Task: find the pressure at which the density of Re (hcp) reaches 21.134 g/cm³, within 0.020 g/cm³. Each trial is an EAM calculation in LAMMPS. For this exercise, the available settings are limited to 0, 2, 4, 6 and 8 GPa.

We start at 0 GPa and obtain 21.022 g/cm³.

So far the result is too low, and it is known that pressure raises the density. The search therefore continues with 2 GPa and obtains 21.131 g/cm³. This result lies within the tolerance, and the search ends here.